The question here: at what thickness of a hydrogen-capped film with (111) faces does the minimum direct gap of C (diamond) reach 2.850 eV, within 0.010 eV? We answer it with LDA calculations in Quantum ESPRESSO. Before these calculations, the crystal structures were relaxed with a different method, PBE. Only the settings 6.2, 10.3, 14.4 and 18.6 Å can actually be computed here.

Our first calculation is at 18.6 Å, and it gives 2.701 eV.

We started at the edge of the range and landed too low. From here the search can only go one way, so we try 10.3 Å. This gives 2.853 eV. That meets the target, so we stop after two runs.